The question is which pressure brings the lattice parameter a of ReWO6 (P4/mmm) to 3.742 Å, within 0.002 Å. Runs with vdW-DF-cx in SIESTA are used to find it. Each calculation must use one of the settings 0, 2.5, 5, 7.5 and 10 GPa. Settings outside this list are not available.

Starting at 0 GPa, the calculation returns 3.782 Å. It is known that pressure usually shortens the lattice parameters. With the current value too high, this fixes the side on which the next setting lies. The run at 2.5 GPa gave 3.770 Å. A linear estimate puts the target at roughly 8.3 GPa. The nearest setting, 7.5 GPa, gives 3.748 Å. A linear estimate from the last two results points to about 8.9 GPa. The run at 10 GPa, the closest available setting, gives 3.738 Å. No available setting gives a result within the tolerance. The target of 3.742 Å is bracketed by the neighbouring settings 7.5 GPa and 10 GPa. Of these, 10 GPa comes closest, with 3.738 Å. A straight line through the two results meets the target at roughly 9.0 GPa.